Finding the biaxial strain in the (001) plane at which NaAg4Br5 (C2/m) reaches a target minimum direct gap

The aim was to find the biaxial strain in the (001) plane that brings the minimum direct gap of NaAg4Br5 (C2/m) to 1.36 eV, within a tolerance of 0.01 eV, on the basis of PBE calculations carried out in VASP. Runs can be carried out only at 0, +0.8, +1.6 and +2.4 %, with no intermediate settings.

The search starts at 0 % with a result of 1.23 eV. With the first run placed at one end of the range of settings and its result too low, all remaining candidates lie on a single side. Among them, +1.6 % comes next, and it gives 1.31 eV.

The linear estimate based on the last two runs is about +2.60 %, and the closest setting that can be used, +2.4 %, gives 1.36 eV. The value is within the tolerance, which ends the search.